## The electron affinity of ZnHgSeS (P3m1) as a function of thickness of a film with (11-20) faces

At which thickness of a film with (11-20) faces does the electron affinity of ZnHgSeS (P3m1) reach 4.220 eV, within 0.030 eV? We answered this with calculations using PBEsol in the unnamed code. Calculations are available only at 4, 6.1, 8.1 and 10.1 Å, so the answer is limited to these settings.

A first calculation at 10.1 Å yields 4.471 eV.

With the first run at an extreme setting giving too high a value, there was only one way to go, and 8.1 Å was run next, giving 4.385 eV.

That step went the right way but not far enough, so we moved further to 6.1 Å, which gives 4.203 eV.

That is close enough to the target, 4.220 eV, and the search stops here after three runs.

For reference, the runs just described are summarised below in the order in which they were performed.

```
thickness (Å),electron affinity (eV)
10.1,4.471
8.1,4.385
6.1,4.203
```